The aim of this experiment is to find the biaxial strain in the (0001) plane at which CdHgS2 (P3m1) has a volume per atom of 24.35 Å³, with a tolerance of 0.04 Å³. The runs use LDA in SIESTA. We can perform runs at -1.2, 0, +1.2 and +2.4 %, but at no other settings.

At -1.2 %, the starting point, the calculation gives 24.09 Å³. So far the result is too low. It is known that stretching a crystal usually gives it more volume. The search therefore continues with +1.2 %, and the calculation returns 24.62 Å³. From the last two results a linear estimate of 0.0 % follows. The nearest available setting to this is 0 %, which gives 24.37 Å³. The result lies close enough to the target of 24.35 Å³, and the search stops after three runs.